## Crystals that contain scandium selected by band gap

This section identifies which of 11 crystals that contain scandium has a band gap of 1.4 eV, within 0.2 eV. The band gap is calculated for one candidate at a time with PBEsol in Quantum ESPRESSO. The mean nearest-neighbour distance of every candidate is known from earlier calculations and is given in the following table.

| candidate | structure | mean nearest-neighbour distance (Å) |
|---|---|---|
| ScCd | CsCl type | 3.0191 |
| La3ScAs4 | Pm-3m | 2.9894 |
| Rb2NaScF6 | Fm-3m | 2.2437 |
| ScAl2N3 | Immm | 2.0440 |
| YScO3 | I4/mcm | 2.0893 |
| ScGaSi2O7 | C2 | 1.7041 |
| ScAuTe2 | R-3m | 2.6382 |
| Sc2AlGaSe6 | Cm | 2.5158 |
| Y3Sc3FeSb2 | Amm2 | 2.8493 |
| ScAlTl2F8 | I4/mmm | 2.0401 |
| ScBiSeO2 | I4mm | 2.3460 |

For crystals that contain scandium, previous results show a smaller band gap in most cases where the mean nearest-neighbour distance is larger. This relation directs the search.

1. The search begins with ScCd, whose band gap comes out as 0.0 eV.
2. As the result falls short of the target, the next candidate has a smaller mean nearest-neighbour distance. This is Y3Sc3FeSb2, at 2.8493 Å, which gives 0.0 eV.
3. A result below the target calls for a crystal with a smaller mean nearest-neighbour distance. The next candidate, Sc2AlGaSe6 (2.5158 Å), gives 0.2 eV.
4. Since the result is too low, ScBiSeO2 is chosen next for its smaller mean nearest-neighbour distance (2.3460 Å). Its calculation yields 1.3 eV.

This crystal is therefore the one sought, and the search ends.